### Tuning the volume per atom of C (P6_3/mmc) by biaxial strain in the (0001) plane

At what biaxial strain in the (0001) plane does the volume per atom of C (P6_3/mmc) reach 8.57 Å³, within 0.02 Å³? To be settled by rev-vdW-DF2 calculations in VASP. Calculations are limited to the settings -2.4, -1.6, -0.8 and 0 %.

Starting at 0 % gives 8.74 Å³. The result is too high, and stretching a crystal usually gives it more volume. Moved to −1.6 % accordingly, which gives 8.43 Å³. The last two runs, joined by a straight line, meet the target at roughly −0.88 %. Using −0.8 %, the nearest available, gives 8.58 Å³. Inside the tolerance, so search finished. Total: three runs.

Summary of the runs above, earliest first.

```
strain (%)  volume per atom (Å³)
0                           8.74
−1.6                        8.43
−0.8                        8.58
```